Searching among crystals of three elements for a prescribed maximum zone-centre phonon frequency without LO shift

The maximum zone-centre phonon frequency without LO shift is to be calculated, candidate by candidate, for 12 crystals of three elements until one matches 280.52 cm⁻¹ within 20.00 cm⁻¹. All runs use CHGNet 0.3.0 in the chgnet package. Earlier calculations give the volume per atom of each candidate:

| candidate | volume per atom (Å³) |
|---|---|
| Mg3Te2Se (Imm2) | 31.9 |
| ScAsO4 (I-4) | 22.1 |
| In2CdF4 (I4/mmm) | 19.3 |
| CaGa2P2 (P6_3/mmc) | 21.2 |
| Cr2MoO9 (Cmmm) | 14.0 |
| Ca2AuAs (Heusler) | 24.3 |
| Cd2TeSe (P-4m2) | 33.0 |
| InCoF4 (P-43m) | 17.7 |
| LuPtSb (half-Heusler) | 23.2 |
| MgGeO2 (P3m1) | 14.9 |
| Al3As2P (Imm2) | 22.5 |
| PbZrO3 (Amm2) | 15.3 |

Prior data on crystals of three elements link a larger volume per atom with a lower maximum zone-centre phonon frequency without LO shift in most cases. This relation directs the search.

For Ca2AuAs, the first candidate, the maximum zone-centre phonon frequency without LO shift comes out as 140.97 cm⁻¹. Too low: the next candidate needs a smaller volume per atom. CaGa2P2, at 21.2 Å³, yields 207.81 cm⁻¹. A linear estimate from the last two results places the target near a volume per atom of 17.8 Å³. The closest remaining candidate, InCoF4 at 17.7 Å³, yields 364.87 cm⁻¹. A straight line through the last two results puts the target at a volume per atom of about 19.6 Å³. Of the remaining candidates, In2CdF4 comes nearest (19.3 Å³) and gives 269.65 cm⁻¹. With the target of 280.52 cm⁻¹ met, this crystal is the one sought, found after four runs.